For Si5GeN8 (Pm), we look for the strain along [100] under uniaxial stress at which the transverse strain comes to 0.198 %, allowing a deviation of 0.040 %. Each run uses PBE in VASP 6.6.1. Calculations are available only at the following settings: -1.6, -0.8, +0.8 and +1.6 %.

At -1.6 %, the first result is 0.435 %.

So far the result is too high. We know that a crystal that is stretched in one direction usually shrinks across it. Following that, the next run uses -0.8 % and yields 0.219 %. Here the result meets the target within the tolerance, and the search is complete after two runs.